## Matching a set ionisation energy within a group of films that contain silicon

The task is to find a crystal among 11 films that contain silicon whose ionisation energy is 7.92 eV. A deviation of 0.10 eV is allowed. We calculate one candidate after another with PBE+D3(BJ) in VASP 6.6.1. The atomic positions and cells had already been relaxed with PBE. Previous calculations provide the band gap for all candidates. They are listed in the following table.

```
candidate         crystal structure                    film  band gap (eV)
SiO2(110)                    rutile                  15.0 Å            3.8
SiC(10-10)                 wurtzite         5.4 Å, H-capped            3.4
SnGeSiC(11-20)                 P3m1                   3.8 Å            0.7
Al4SiC2(11-20)                    –  7 Å, Si at the surface            0.3
Al8SiGeC4(11-20)                  –  7 Å, Ge at the surface            0.3
Si2Ge2SnC(010)                   Cm                   7.4 Å            0.3
Si2GeSn3(010)                  Imm2         8.6 Å, H-capped            0.2
Si3C(11-20)                    P3m1                   3.4 Å            0.2
SnSiO4(110)                I4_1/amd                   9.3 Å            1.7
Si5SnC6(10-10)                 P31m                  14.3 Å            1.7
SiGe2C(11-20)                  P3m1                   7.2 Å            0.2
```

The choice is guided by earlier results for films that contain silicon. In those, the band gap and the ionisation energy mostly increase together. A larger band gap therefore points to a higher ionisation energy.

We start with SiGe2C(11-20). The result is 4.70 eV. The result is below the target. The next candidate should have a larger band gap. We take SiC(10-10), whose band gap is 3.4 eV. It gives 5.07 eV. This is too low. So we pick a crystal with a larger band gap: SiO2(110), with 3.8 eV. It gives 7.90 eV. This crystal meets the tolerance. The search ends after three runs.